# Finding the biaxial strain in the (001) plane that gives VPt2Se6 (C2/m) a chosen maximum atomic spin moment

The aim is to find the biaxial strain in the (001) plane at which the maximum atomic spin moment of VPt2Se6 (C2/m) reaches 1.421 μB, within 0.007 μB. Calculations with PBE+D3(BJ) in VASP answer this. The search is restricted to -4.5, -3, -1.5 and 0 %, since runs are possible at these settings alone.

The first run, at -3 %, gives 1.375 μB. This value is too low. A single run does not show which way to go, so a second run is made at 0 %. It gives 1.465 μB.

A linear estimate from the last two results points to about -1.5 %. The run at -1.5 %, the closest available setting, gives 1.421 μB. This value is within the tolerance. The search ends after three runs.

All runs are collected in the following table. They appear in the order in which they were carried out.

```
strain (%)  max. spin moment of an atom (μB)
-3                                     1.375
0                                      1.465
-1.5                                   1.421
```